Target: a lattice parameter a of 6.0039 Å for CaSe (rock salt), within 0.0200 Å, to be reached by adjusting the share of Se replaced by Te. Runs use PBEsol in VASP. Calculations are available at 0, 25, 50, 75 and 100 % and at no other settings.

A first calculation at 100 % yields 6.2997 Å. 50 % comes next, because the first run, made at an extreme setting, gave too high a value and left settings on one side only. Result: 6.1052 Å.

A straight line through the last two runs reaches the target at about 24 %. The nearest available setting is 25 %, which gives 5.9952 Å. Close enough to 6.0039 Å, and the search stops here.